## Determination of the pressure that sets the lattice parameter a of P4S5 (P2_1/m)

Target: a lattice parameter a of 6.25 Å for P4S5 (P2_1/m), within 0.01 Å. Variable: pressure. Method: r2SCAN+D3(BJ) in GPAW. Only the settings 0, 1, 2 and 3 GPa are accessible to the calculations.

At 0 GPa, the first calculation yields 6.36 Å. 1 GPa is chosen next because the value so far is too high and pressure usually shortens the lattice parameters. It gives 6.25 Å. With this result inside the tolerance of the target, the search is complete.